**MgZnO2 (Pm): determination of the share of Mg replaced by Cd that yields a specified volume per atom**

Calculations with PBE in VASP 6.6.1 were used to establish at which share of Mg replaced by Cd the volume per atom of MgZnO2 (Pm) comes to 10.669 Å³, with a tolerance of 0.100 Å³. No settings other than 0, 33.3, 66.7 and 100 % are accessible in the calculations.

The first run, at 100 %, gave 11.994 Å³.

The first run was made at the extreme end of the available settings, and its result was too high. Only settings on one side therefore remain, and 66.7 % was taken next. It gave 11.708 Å³.

This moved towards the target without reaching it. Continuing in the same direction, 0 % gave 9.895 Å³.

A straight line through the last two runs reaches the target at about 28 %. The nearest available setting, 33.3 %, gave 10.600 Å³.

With this result inside the tolerance, the search was concluded after four runs.

The following table collects every run described in this section, ordered as they were made.

```
share replaced (%)  volume per atom (Å³)
100                               11.994
66.7                              11.708
0                                  9.895
33.3                              10.600
```